Search over 14 films that contain aluminium. Target electron affinity: 2.58 eV within 0.08 eV. Each candidate is a separate PW91 calculation in SIESTA. Structures come from an earlier relaxation with PBE.

Known band gaps from earlier calculations, listed by candidate:

```
candidate             crystal structure                     film  band gap (eV)
Al5Ga5In5Sb6As9(010)                  –  10 Å, Sb at the surface            0.3
AlGa5N6(10-10)                     P31m                   14.4 Å            2.0
Al3GaInAs5(11-20)                   R3m                    6.2 Å            0.4
KAlF4(100)                        I-4m2                    7.3 Å            6.5
AlInCdO4(11-20)                     R3m                    6.7 Å            1.2
AlP(110)                    zinc blende                   11.7 Å            1.3
AlGaInAs3(010)                        –  10 Å, As at the surface            0.9
AlGa2SbP2(11-20)                   P3m1                    6.1 Å            0.3
AlGaAsN(11-20)                     P3m1                    5.4 Å            0.5
Al2BAs3(11-20)                     P3m1                    5.8 Å            0.2
Li3Al2GaO6(10-10)                  P31m                    9.3 Å            2.0
Al5Ga5In5As9P6(010)                   –   10 Å, P at the surface            0.9
Al3Ga2Sb3As2(010)                    Cm                    8.5 Å            1.0
LiAlO2(001)                    P4_12_12                    7.9 Å            3.8
```

Known trend for films that contain aluminium: as band gap rises, electron affinity mostly falls. The choice of candidates follows this.

Starting candidate: Al5Ga5In5Sb6As9(010), with 3.93 eV.

Too high. So the next pick has a larger band gap. LiAlO2(001), with 3.8 eV, gives 2.63 eV.

This is the crystal the search was for. The search ends.